**Tuning the formation energy of AlGa3In4N8 (Pm) by share of In replaced by Y**

We determine the share of In replaced by Y for which the formation energy of AlGa3In4N8 (Pm) comes to -0.674 eV/atom, within 0.040 eV/atom, by a sequence of calculations with PET-MAD-S 1.6+D3(BJ) in UPET. At settings other than 0, 25, 50, 75 and 100 %, no runs could be done.

A first run is made at 100 %. It gives -1.214 eV/atom.

Since the search began at an end of the range and the result there is too low, only one side of the range is left to examine. The calculation at 75 % gives -1.033 eV/atom.

A straight line fitted through the two latest points meets the target near 25 %. The closest setting available, 25 %, yields -0.668 eV/atom.

Since this value satisfies the tolerance, the search terminates after three runs.